We want to know at which strain along [001] under uniaxial stress the band gap of BaZr2PbO6 (Pmm2) reaches 4.021 eV, within 0.005 eV. We answer this with LAK calculations in VASP 6.6.1. All calculations start from structures previously relaxed with PBEsol. Runs are available at -1.6, -0.8, 0, +0.8 and +1.6 % and at no other settings.

The search opens with a run at 0 %, which gives 4.067 eV.
This is too high. With a single run we cannot tell which direction to move, so a second run is made at −1.6 %. It gives 4.022 eV.
This is within the tolerance, so the search is complete.